This experiment searches 10 point defects in crystals that contain indium for a change in volume per atom of -1.11 %, with a tolerance of 0.20 %. The change in volume per atom of each candidate is obtained separately with vdW-DF-cx in SIESTA 5.4.2.

For each candidate, the distance to the site's neighbours is already available from previous calculations, as follows.

| candidate | crystal structure | defect | mean distance to neighbours (Å) |
|---|---|---|---|
| GaInS2 | P-6m2 | 25% Cd | 2.557 |
| In2SbP | Pmm2 | 25% Te | 2.934 |
| Al3InSb4 | P-43m | 12.5% Ge | 2.551 |
| LiInO | P4/mmm | N-doped, cell of 24 atoms | 2.201 |
| In2SeS | R3m | As-doped, cell of 28 atoms | 2.637 |
| In4Sb2AsP | R3m | 6.25% Si, −0.5% biaxial strain in the (0001) plane | 2.497 |
| La2In8Co | P4/mmm | 12.5% Pb | 3.366 |
| InCuAgPt | Pmmm | 25% Zn | 2.837 |
| Zn3AlInO6 | R3m | 16.7% Cl | 2.606 |
| InSe | P-6m2 | 25% Re | 2.443 |

Within point defects in crystals that contain indium, the distance to the site's neighbours and the change in volume per atom have so far tended to rise together, those with a larger distance to the site's neighbours mostly having a larger change in volume per atom. This informs the selection.

First to be calculated is InCuAgPt with 25% Zn, with 0.24 %.

This is too high, so a crystal with a smaller distance to the site's neighbours is taken next: As-doped In2SeS, with 2.637 Å. It gives 0.49 %.

For As-doped In2SeS the value moved in the wrong direction. The distance to the site's neighbours is thus not the only factor, and further candidates are calculated. Since the value lies above the target, Al3InSb4 with 12.5% Ge is chosen for its smaller distance to the site's neighbours of 2.551 Å. Its result is -2.44 %.

A straight line through the last two results puts the target at a distance to the site's neighbours of about 2.590 Å. Of the remaining candidates, Zn3AlInO6 with 16.7% Cl (2.606 Å) comes nearest, and it gives 12.86 %.

Above target. Next: GaInS2 with 25% Cd, smaller distance to the site's neighbours (2.557 Å). Result: -1.19 %.

This is the crystal that was sought, and the search ends.